# Searching crystals that contain phosphorus for a target transverse speed of sound

This part records a search among 12 crystals that contain phosphorus for a transverse speed of sound of 3.126 km/s, within 0.100 km/s. Each candidate was calculated on its own with PET-MAD-S 1.6 in UPET. The table below lists the volume per atom of each candidate, taken from earlier calculations.

\begin{tabular}{lrr}
\hline
candidate & structure & volume per atom (Å³) \\
\hline
Ga3AsP2 & Imm2 & 21.1 \\
Al3Ga3PN5 & P3m1 & 12.1 \\
Ga3SbAsP & P3m1 & 23.9 \\
Ga2InP3 & P3m1 & 22.0 \\
BeCdSn2P4 & I-4 & 22.6 \\
AlB3Sb2P2 & Amm2 & 16.7 \\
Ca3Ag3AsP2 & P-6 & 20.4 \\
In4SbAsP2 & Cm & 28.5 \\
BeGeAsP & I2\_12\_12\_1 & 18.7 \\
Y4P2Se2S & P-42m & 31.1 \\
Cs2Rb2PI & R-3m & 54.3 \\
Al2InAs2P & I-4m2 & 23.8 \\
\hline
\end{tabular}

The choice of candidates follows earlier results for crystals that contain phosphorus: there, those whose volume per atom is larger mostly have a transverse speed of sound that is lower. First I calculated In4SbAsP2 and got 2.193 km/s. Too low. I picked AlB3Sb2P2 next, with a smaller volume per atom of 16.7 Å³, and obtained 4.024 km/s. The last two results place the target at a volume per atom of about 22.5 Å³ on a straight line. Nearest among the remaining crystals is BeCdSn2P4 (22.6 Å³), which gave 2.909 km/s. A straight line through the last two results puts the target at a volume per atom of about 21.5 Å³. Of the candidates left, Ga3AsP2 comes nearest with 21.1 Å³, and it gave 3.175 km/s. The value is close enough to 3.126 km/s, so this crystal is the one I wanted, found after four runs.